For SnPbSeS (Pmm2), the question was at which strain along [001] under uniaxial stress its volume per atom would equal 26.269 Å³, within 0.040 Å³. It was answered with PBEsol calculations run in VASP. Runs were possible only at -4.5, -3, -1.5 and 0 %.

The search began at 0 %, which gave 26.541 Å³. The value so far was too high. Since stretching a crystal usually gives it more volume, the next run used -3 %, which gave 26.190 Å³. With the target between the values at -3 % and 0 %, the next setting was -1.5 %, which gave 26.369 Å³. The search ended without a match. Settings -3 % and -1.5 % are neighbours, and their results bracketed 26.269 Å³, yet both fell outside the tolerance. -3 % came closest at 26.190 Å³, and linear interpolation placed the target near -2.3 %.

The following table records every run described above, in order of execution.

```
strain (%)  volume per atom (Å³)
0                         26.541
-3                        26.190
-1.5                      26.369
```